# Strain normal to the plane of Ag2HgSiTeSe3 (Cm) as a function of biaxial strain in the (010) plane

This section finds the biaxial strain in the (010) plane giving Ag2HgSiTeSe3 (Cm) a strain normal to the plane of -0.8 %, within 0.2 %, using PET-OMat-S calculations in UPET. No runs are provided outside the set -1.5, -0.75, +0.75 and +1.5 %.

The first run, at +1.5 %, gives -1.5 %. Value so far: too low. Physically, a crystal that is stretched in a plane usually gets thinner across it. The search therefore moves to -0.75 %, with the result 0.8 %. A straight line through the last two runs reaches the target at about +0.82 %. The nearest available setting is +0.75 %, which gives -0.8 %. The result matches -0.8 % within the tolerance. The search ends after three runs.